# A search among crystals that contain zirconium for a given maximum zone-centre phonon frequency without LO shift

The goal was to identify which of 13 crystals that contain zirconium has a maximum zone-centre phonon frequency without LO shift of 384 cm⁻¹ to within 20 cm⁻¹. For this purpose, the maximum zone-centre phonon frequency without LO shift was calculated with PET-OMAD-S in UPET 0.3.1, one candidate after another.

The candidates and their mean nearest-neighbour distance, taken from earlier calculations, are summarised in the following table.

\begin{tabular}{lrr}
\hline
candidate & structure & mean nearest-neighbour distance (Å) \\
\hline
ZrPd2PtGe2 & P2/m & 2.6208 \\
Zr2TaWSi4 & Pmmm & 2.5932 \\
Zr3Ni3Sb4 & I-43d & 2.5913 \\
ZrWO5 & I4mm & 1.8712 \\
Zr2HfC3 & I4/mmm & 2.3153 \\
Zr5HfN6 & C2/m & 2.2551 \\
ZrVN2 & R-3m & 2.1340 \\
Zr2VN3 & P-3m1 & 2.1768 \\
ZrTi2VSi4 & Pmmm & 2.5804 \\
Lu3ZrTe4 & Pm-3m & 2.9759 \\
Zr2TaC2N & P3m1 & 2.2448 \\
ZrTa4C5 & Immm & 2.2222 \\
ZrHfSi2 & Pmmn & 2.7110 \\
\hline
\end{tabular}

For crystals that contain zirconium, a larger mean nearest-neighbour distance has mostly been found alongside a lower maximum zone-centre phonon frequency without LO shift in earlier results, which informed the order in which candidates were examined.

The first candidate, ZrHfSi2, gives a maximum zone-centre phonon frequency without LO shift of 358 cm⁻¹. The value falls short of the target, and we therefore selected ZrPd2PtGe2, whose mean nearest-neighbour distance of 2.6208 Å is smaller. Its calculation gives 234 cm⁻¹. The value for ZrPd2PtGe2 departs further from the target, against the expected trend, so the mean nearest-neighbour distance evidently does not determine the outcome on its own. We nevertheless continued the search. As the value lies below the target, the search continued with Zr2HfC3, which has a smaller mean nearest-neighbour distance of 2.3153 Å and gives 598 cm⁻¹. A straight line through the last two results puts the target at a mean nearest-neighbour distance of about 2.4949 Å. Of the candidates left, ZrTi2VSi4 comes nearest, with 2.5804 Å. It gives 403 cm⁻¹. This crystal is therefore the one sought, and the search ended after four runs.